We look for the biaxial strain in the (001) plane at which ZrSnPb2O6 (Pmm2) has a mean nearest-neighbour distance of 2.1464 Å, within 0.0009 Å. All runs use PBE in VASP. The available settings are limited to -1, -0.5, 0, +0.5 and +1 %.

At 0 %, the first run gives 2.1483 Å. The value so far is too high. Since stretching a crystal usually moves its atoms apart, the next run used −1 %, which gave 2.1390 Å. Between −1 % and 0 % lies the target, so we run at −0.5 %. It gives 2.1439 Å. Neither −0.5 % nor 0 %, adjacent among the available settings, comes within tolerance of the target, although 2.1464 Å lies between their results. The nearer one is 0 % (2.1483 Å). Interpolating linearly, the target would be reached at about −0.22 %.

Each run from this report appears below in the sequence in which it was made.

\begin{tabular}{lr}
\hline
strain (\%) & mean nearest-neighbour distance (Å) \\
\hline
0 & 2.1483 \\
-1 & 2.1390 \\
-0.5 & 2.1439 \\
\hline
\end{tabular}